## Search over the uniaxial strain along z for a specified pressure in TiC (rock salt)

This workflow searches for the uniaxial strain along z that brings the pressure of TiC (rock salt) to 1.3 GPa (tolerance 0.6 GPa). Each run is an LDA calculation in the unnamed plane-wave code. The workflow supports runs at the following settings only: -3, -2, -1.5, -1, -0.5, +0.5, +1, +1.5 and +2 %.

We start at +0.5 %, which gives −1.4 GPa. Because stretching a crystal lowers the pressure in it and the current value is too low, the workflow selects −1 % as the next setting. It returns 2.9 GPa. Drawing a straight line through the two most recent points suggests about −0.44 %. The closest setting that can be used is −0.5 %, yielding 1.4 GPa. This meets the target of 1.3 GPa within the tolerance, which concludes the search.